**Target density of AlP (zinc blende) and the corresponding biaxial strain in the (111) plane**

We require the biaxial strain in the (111) plane that brings the density of AlP (zinc blende) to 2.43 g/cm³ (tolerance 0.01 g/cm³). Runs were made with VASP at the PBEsol level. Calculations can only be run at the following settings: -2.4, -1.6, -0.8 and 0 %.

The initial run was made at 0 % and gave 2.35 g/cm³. The value so far is too low. Since stretching a crystal usually lowers its density, the next setting is -0.8 %, on the side this indicates. It gives 2.38 g/cm³.

A straight line through the last two runs suggests -2.13 %. The nearest setting that can be used is -2.4 %, giving 2.43 g/cm³. This is within tolerance of the target, so the search ends after three runs.